From 10 crystals that contain aluminium, a crystal with a density of states near the Fermi level of 0.47 states/eV per atom, within 0.01 states/eV per atom, was sought. Each candidate was calculated individually with r2SCAN+SOC in the unnamed plane-wave code. Prior to these calculations, the structures were relaxed with PBEsol. For all candidates, the mean atomic mass had been determined previously. The values are listed below.

```json
[
  {"candidate": "AlBiSbAs", "structure": "R3m", "mean atomic mass (u)": 108.16},
  {"candidate": "TaAl6W", "structure": "C2/m", "mean atomic mass (u)": 65.84},
  {"candidate": "TaNbAl6", "structure": "C2/m", "mean atomic mass (u)": 54.47},
  {"candidate": "TiTaAl6", "structure": "C2/m", "mean atomic mass (u)": 48.84},
  {"candidate": "Al2CuAg", "structure": "P-6m2", "mean atomic mass (u)": 56.34},
  {"candidate": "TiAlRu2", "structure": "Heusler", "mean atomic mass (u)": 69.25},
  {"candidate": "Al2Sn", "structure": "P6_222", "mean atomic mass (u)": 57.56},
  {"candidate": "NbAlMo", "structure": "P3m1", "mean atomic mass (u)": 71.95},
  {"candidate": "La2Al2I", "structure": "P6_3/mmc", "mean atomic mass (u)": 91.74},
  {"candidate": "NbAl4Ru5", "structure": "P4/m", "mean atomic mass (u)": 70.62}
]
```

The choice was guided by earlier results for crystals that contain aluminium, in which a higher mean atomic mass mostly went with a higher density of states near the Fermi level. The first candidate was TaAl6W, for which the density of states near the Fermi level came out as 0.38 states/eV per atom. The next candidate, NbAlMo, was chosen for its higher mean atomic mass of 71.95 u, because the previous value was too low. It gave 0.47 states/eV per atom. This crystal was therefore the one sought, and the search ended.